The goal is a minimum direct gap of 2.14 eV, with a tolerance of 0.06 eV. We go through 13 crystals that contain arsenic one at a time and calculate the minimum direct gap with HSE06@PBE in GPAW 26.7.0. All calculations use structures relaxed beforehand with PBEsol.

The following table gives the mean atomic mass of the candidates, known before the search.

| candidate | structure | mean atomic mass (u) |
|---|---|---|
| SrMg2As2 | P-3m1 | 57.21 |
| Al2GaAs3 | Cc | 58.08 |
| Al4SbAs3 | Cm | 56.81 |
| Tl3AsSe2S | Cm | 125.44 |
| Al3AsP2 | Cc | 36.30 |
| YAl2Ga2InAs6 | Cm | 70.56 |
| Li2BiAsO6 | R3 | 39.38 |
| Al2AsP | P-4m2 | 39.96 |
| Ga3InAs2P2 | Cm | 66.97 |
| LiMgAs | Pnma | 35.39 |
| CaCdAsI | Pmm2 | 88.58 |
| Al4AsP3 | Cm | 34.47 |
| Ga2In2As3P | Pm | 78.10 |

The search draws on earlier results for crystals that contain arsenic, which show that a higher mean atomic mass mostly comes with a smaller minimum direct gap.

The search begins with CaCdAsI. Its minimum direct gap comes out at 2.05 eV. Too low, so we turn to Ga2In2As3P, whose mean atomic mass of 78.10 u is lower. It gives 0.81 eV. With Ga2In2As3P, the result moves the wrong way despite the rule of thumb. Other factors besides the mean atomic mass matter, and the search goes on. Since the value is too low, the next choice is Al4AsP3, with a lower mean atomic mass of 34.47 u. The calculation returns 2.43 eV. Joining the last two results by a straight line gives a mean atomic mass of roughly 42.28 u. We take Al2AsP (39.96 u), the nearest candidate left, and obtain 2.13 eV. The search therefore ends with this crystal as the one sought.